## Finding a set ionisation energy among films that contain arsenic

Search over 16 films that contain arsenic for an ionisation energy of 5.444 eV, within 0.020 eV. Method: PBEsol. Program: VASP. One candidate per run. The band gap of each candidate is known from earlier calculations. The table lists them.

```
candidate,crystal structure,film,band gap (eV)
Al3SbAs2(100),Imm2,4.1 Å,1.70
Ga2AsN(11-20),P3m1,7.2 Å,0.75
AlGaAsN(11-20),P3m1,7.1 Å,0.51
Al2SbAs(11-20),R3m,4.2 Å,1.62
AlGa4As5(100),Imm2,4.0 Å,1.59
GaAgAsBr(010),Cc,4.2 Å,2.15
Al2GaAsP2(010),Imm2,7.8 Å,1.07
GaAlAs2(100),Pmn2_1,6.0 Å,0.25
Al2Ga3As2P3(100),Imm2,7.8 Å,1.05
Ga4InAs2P3(11-20),R3m,4.0 Å,1.65
AlIn2As3(100),Imm2,4.2 Å,1.62
Ga3AsP2(100),Imm2,3.9 Å,1.67
Ga3In2As5(100),I-4m2,4.1 Å,1.14
Al2GaAs2P(010),Imm2,17.8 Å,0.89
Al2In2As3P(010),Cm,8.2 Å,1.13
LuZnCuAs2(11-20),P3m1,4.0 Å,1.13
```

For films that contain arsenic, band gap and ionisation energy mostly rise together: a larger band gap, a higher ionisation energy. This guides which candidate comes next.

The first candidate is AlIn2As3(100). Its ionisation energy is 5.281 eV. That is too low. So the next candidate has a larger band gap: Al3SbAs2(100), with 1.70 eV. It gives 5.473 eV. This is too high. The next candidate is Ga4InAs2P3(11-20), whose band gap is smaller, at 1.65 eV. It gives 5.408 eV. The result is below the target. Ga3AsP2(100) has a larger band gap (1.67 eV) and is tried next. It gives 5.447 eV. This crystal meets the target. Done.